The pressure at which the lattice parameter a of H4CSN2 (P2_1/c) reaches 4.0674 Å, within 0.0300 Å, is sought by calculations with r2SCAN+D4 in the unnamed plane-wave code. Calculations are available for 0, 2, 4 and 8 GPa only.

The first calculation, at 8 GPa, results in 3.4785 Å. So far the value is too low. 2 GPa is tried next, since pressure usually shortens the lattice parameters. It gives 3.8165 Å. The change was in the right direction but too small. A run further on, at 0 GPa, gives 4.0664 Å. At 0 GPa, a value of 4.0664 Å is found, which meets the target. The search required three runs.